## Screening sheets that contain tellurium for a given electron affinity

This entry searches 10 sheets that contain tellurium for one with an electron affinity of 3.81 eV, within 0.03 eV. Candidates are calculated one by one with LDA in SIESTA. Band gap for each candidate, from earlier calculations:

| candidate | form | band gap (eV) |
|---|---|---|
| GaTe | 3 layers | 0.647 |
| MoTe4Br | 2 layers | 0.779 |
| W2MoTe6 | single layer | 1.162 |
| InTe | turned 180°, Te over In | 0.932 |
| SnSb2Te4 | single layer | 0.659 |
| Bi2TeSe2 | parallel, Se over Bi | 0.720 |
| Bi2Te3 | 3 layers | 0.444 |
| Zr3TeSeS4 | single layer | 0.446 |
| Cr2SiGeTe6 | 2 layers | 0.250 |
| In2Te5 | 2 layers | 0.841 |

For sheets that contain tellurium, earlier results indicate that the electron affinity is mostly smaller where the band gap is larger. The search uses this to decide which candidate to try.

The first candidate is In2Te5. Its electron affinity is 4.23 eV. Too high, so the search moves to a larger band gap. W2MoTe6 has 1.162 eV and gives 3.82 eV. This is the crystal searched for. The search ends.